Which of these 10 crystals that contain lutetium reaches a Debye temperature of 203.3 K, within 5.0 K? We find out by running PBE in CP2K on one candidate after another. Here is the volume per atom for each candidate, taken from earlier calculations.

```
candidate,volume per atom (Å³)
LuYCu2 (Heusler),20.45
LuPtBi (half-Heusler),25.08
LuGa2InO6 (P-3m1),12.27
LaLuO3 (P6_3/mmc),16.50
LuTaO4 (I4_1/amd),14.32
LuH2 (fluorite),10.50
Lu2O3 (R-3),14.78
LuAl2 (cubic Laves),19.29
LuScF6 (P2/m),13.41
Lu2InSbO6 (R3),14.34
```

Among crystals that contain lutetium, a larger volume per atom mostly goes with a lower Debye temperature, according to earlier results. That helps us pick the next candidate. First up is LaLuO3, with a Debye temperature of 372.5 K. The value is too high. Going to a larger volume per atom, the next candidate is LuPtBi at 25.08 Å³, giving 203.1 K. Close enough to 203.3 K. This crystal is the one we were after.